Which of 12 crystals of space group I4_1/amd that contain sulfur has a density of 3.76 g/cm³, within 0.06 g/cm³? The density is calculated with PBEsol in VASP, one candidate at a time. Each candidate's mean atomic mass, known beforehand, is listed below.

```
candidate  mean atomic mass (u)
TiSiS4                       34
LiSbS2                       48
LuAsS4                       63
ZrSiS4                       41
HfSiS4                       56
NbBS4                        39
LiFeS2                       32
Cr2CuS4                      42
EuVS4                        55
LuVS4                        59
CaCrS4                       37
NaBiS2                       74
```

Guide for the search: among crystals of space group I4_1/amd that contain sulfur, the mean atomic mass and the density have mostly risen together in earlier results, a higher mean atomic mass going with a higher density.

Started with HfSiS4. Its density comes out at 4.55 g/cm³. Going to a lower mean atomic mass because the value is too high: Cr2CuS4, mean atomic mass 42 u, result 4.33 g/cm³. Too high, so next a crystal with a lower mean atomic mass: TiSiS4 (mean atomic mass 34 u), which gives 3.00 g/cm³. Linear estimate from the last two results: target near a mean atomic mass of 39 u. Closest remaining candidate is NbBS4 (39 u). Result: 3.77 g/cm³. This is the crystal sought (target 3.76 g/cm³). Search stopped after four runs.